At which share of Si replaced by Sn does the Young's modulus of Mg2Si (antifluorite) come to 72.3 GPa, within a tolerance of 2.0 GPa? This is established through calculations with PET-OMAD-S using UPET. Only the settings 0, 25, 50, 75 and 100 % are accessible to calculation.

The first run, at 75 %, gives 65.1 GPa.
The result lies below the target. Since one run alone does not show which way to go, a further calculation follows at 100 %. It yields 56.6 GPa.
According to a linear estimate from the last two runs, the target lies at about 54 %. The calculation is carried out at 50 %, the nearest available setting, and produces 72.2 GPa.
This agrees with the target within the tolerance, so no further calculation is required.